# Matching a wanted elastic constant C13 within crystals that contain germanium

I looked for a crystal among 11 crystals that contain germanium whose elastic constant C13 is 35.43 GPa to within 0.60 GPa, computing one at a time with LDA in CP2K.

Each candidate's mean nearest-neighbour distance, from earlier calculations:

| candidate | mean nearest-neighbour distance (Å) |
|---|---|
| SiGe (P-6m2) | 2.36 |
| GeAs2Te3S (R3m) | 2.74 |
| GeBi2Te3S (R3m) | 2.91 |
| Al2Ge2Te5 (P-3m1) | 2.81 |
| GeC (P3m1) | 1.95 |
| GeSb2Te3S (R3m) | 2.87 |
| Y2Ge2Te5 (P-3m1) | 2.94 |
| Ge2SnTe2Se (P3m1) | 2.83 |
| GeSe (R3m) | 2.63 |
| GeSnS2 (P4/mmm) | 2.75 |
| Ge7C (P3m1) | 2.24 |

The choice uses a trend from earlier results for crystals that contain germanium: where the mean nearest-neighbour distance is larger, the elastic constant C13 is mostly lower.

GeSb2Te3S goes first and gives an elastic constant C13 of 31.28 GPa. As the value fell short of the target, GeAs2Te3S, whose mean nearest-neighbour distance is smaller at 2.74 Å, was calculated next and gave 31.01 GPa. That went against the rule of thumb: GeAs2Te3S is further from the target, so more than the mean nearest-neighbour distance matters. As the value fell short of the target, GeSe, whose mean nearest-neighbour distance is smaller at 2.63 Å, was calculated next and gave 35.30 GPa. This crystal fits, so the search stops.